This part of the data set asks at which strain along [0001] under uniaxial stress the volume per atom of AgPt (WC type) reaches 15.667 Å³, within 0.009 Å³. The answer comes from calculations with EAM in LAMMPS. Within this data set, results can only be looked up at 0, +0.75, +1.5 and +2.25 %.

Starting at 0 %, the calculation gives 15.476 Å³.

Because stretching a crystal usually gives it more volume, a value that is too low tells us which side to search next. The next setting is +1.5 %, with a result of 15.599 Å³.

A straight line through the last two runs reaches the target at about +2.33 %. The nearest available setting is +2.25 %, which gives 15.662 Å³.

The result is within the tolerance, so the search stops here.